**K6TaNbSe16 (C2): adjusting biaxial strain in the (001) plane to reach a wanted density**

We want to find the biaxial strain in the (001) plane at which K6TaNbSe16 (C2) has a density of 3.93 g/cm³, within 0.01 g/cm³. The runs are done with PBE, using VASP. The calculations are limited to a fixed set of settings, namely -2, -1, 0, +1 and +2 %, and no values in between are available.

We begin at +1 % and obtain 3.83 g/cm³. The value so far is too low. Since stretching a crystal usually lowers its density, the next setting should lie on the side this indicates, and so we take 0 %, which gives 3.86 g/cm³. If we draw a straight line through the last two points, it meets the target near −2.3 %. We take −2 %, the closest setting we have, and obtain 3.93 g/cm³. With this the target of 3.93 g/cm³ is reached within the tolerance, and the search ends after three runs.